Using SevenNet 0.13.0 with SevenNet-0, we calculate the formation energy of 11 crystals that contain tantalum one at a time until one comes within 0.09 eV/atom of −0.75 eV/atom.

From earlier calculations, we have the following values of mean nearest-neighbour distance for the candidates.

| candidate | structure | mean nearest-neighbour distance (Å) |
|---|---|---|
| TaS | NiAs type | 2.5238 |
| HfTaO4 | P4/mmm | 2.1808 |
| HfTiTaRuO8 | P-1 | 1.9924 |
| Ti2Ta2NbNi5 | P4/mmm | 2.6390 |
| Li2TaNbP2I2 | P-6m2 | 2.5896 |
| KLi4TaO5 | P-1 | 2.0152 |
| ScTaO4 | I4_1md | 2.0007 |
| TaNb5N6 | P-62m | 2.1957 |
| Ca3Ta4SnO14 | R-3m | 2.0744 |
| TaNbN | P4/nmm | 2.2640 |
| TaNb3N4 | Imm2 | 2.1789 |

Looking at earlier results for crystals that contain tantalum, a larger mean nearest-neighbour distance usually comes with a higher formation energy. The search makes use of this.

1. Starting with KLi4TaO5, the calculation gives −2.31 eV/atom.
2. Too low, so a larger mean nearest-neighbour distance is called for. The next choice is TaNbN, at 2.2640 Å, and it yields −0.74 eV/atom.

This is the crystal we were looking for, so the search stops here.